### Tuning the mean nearest-neighbour distance of AlInO3 (P6_3/mmc) through the biaxial strain in the (10-10) plane

Which biaxial strain in the (10-10) plane gives AlInO3 (P6_3/mmc) a mean nearest-neighbour distance of 1.9402 Å? We accept any result within 0.0010 Å. To find out, we run r2SCAN calculations in the unnamed code. Keep in mind that only a few settings are available. They are -1, 0, +1 and +2 %.

The first run is at 0 %. It gives 1.9364 Å. The current value is too low. Here the physics helps, since stretching a crystal usually moves its atoms apart. The next setting is therefore +2 %. It gives 1.9439 Å. A straight line through the two latest points crosses the target at roughly +1.0 %. So we go to +1 %, the nearest setting. This gives 1.9399 Å. This is within the tolerance. So the search stops here.